### The biaxial strain in the (0001) plane at which GeSnSeS (R3m) reaches the mean nearest-neighbour distance I was after

At which biaxial strain in the (0001) plane does the mean nearest-neighbour distance of GeSnSeS (R3m) come to 2.7074 Å, within 0.0030 Å? I tried to answer this with LDA calculations in CP2K. Only the following settings could be computed: -2, -1, 0, +1 and +2 %.

The first calculation, at -1 %, comes out at 2.6761 Å. So far the value was too low. It is well established that stretching a crystal usually moves its atoms apart, so the next setting to try was 0 %, and it gave 2.6917 Å. Drawing a straight line through the last two results, I expect the target near +1.0 %. I ran the closest available setting, +1 %, and got 2.7071 Å. That is close enough to the target of 2.7074 Å, so the search ends after three runs.

I have gathered all of these runs in the table that follows, listed in the order I ran them.

| strain (%) | mean nearest-neighbour distance (Å) |
|---|---|
| -1 | 2.6761 |
| 0 | 2.6917 |
| 1 | 2.7071 |